# Picking a crystal from crystals of space group P4/mmm that contain aluminium by its shear modulus

Which of 12 crystals of space group P4/mmm that contain aluminium had a shear modulus of 94.8 GPa, within 5.0 GPa? To find out, we calculated the shear modulus of one candidate at a time, using PET-MAD-S 1.6 in UPET. Before starting, we collected the volume per atom of every candidate from earlier calculations, as shown in the following table.

```json
[
  {"candidate": "BaAl4Si3", "volume per atom (Å³)": 21.40},
  {"candidate": "NbAl2Ir", "volume per atom (Å³)": 15.08},
  {"candidate": "Al2PtRu", "volume per atom (Å³)": 13.69},
  {"candidate": "YAlN2", "volume per atom (Å³)": 12.05},
  {"candidate": "Al5RuW2", "volume per atom (Å³)": 14.79},
  {"candidate": "ZrAl", "volume per atom (Å³)": 19.21},
  {"candidate": "Sc2AlN3", "volume per atom (Å³)": 10.40},
  {"candidate": "Al2SbP", "volume per atom (Å³)": 20.04},
  {"candidate": "AlCdS2F", "volume per atom (Å³)": 16.17},
  {"candidate": "GaAlAs2", "volume per atom (Å³)": 18.59},
  {"candidate": "NbAl6W", "volume per atom (Å³)": 15.25},
  {"candidate": "Al5InN6", "volume per atom (Å³)": 9.16}
]
```

Among crystals of space group P4/mmm that contain aluminium, a larger volume per atom had mostly gone together with a lower shear modulus in earlier results. This pattern helped us decide which candidate to try. We began with NbAl2Ir and obtained a shear modulus of 55.4 GPa. This was too low, so next we chose a crystal with a smaller volume per atom: YAlN2, whose volume per atom is 12.05 Å³. It gave 139.4 GPa. We drew a straight line through the last two results. It reached the target at a volume per atom of about 13.66 Å³, so we took Al2PtRu, the closest remaining candidate at 13.69 Å³. It gave 112.2 GPa. A straight line through the last two results put the target at a volume per atom of about 14.74 Å³. Of the candidates left, Al5RuW2 came nearest (14.79 Å³), and it gave 79.6 GPa. The results and the rule behind the search told us that the wanted crystal should have a volume per atom between 13.69 Å³ and 14.79 Å³. Since no candidate we had not yet tried lay in that range, we stopped there. Of the crystals we computed, Al5RuW2 came closest, with a value of 79.6 GPa.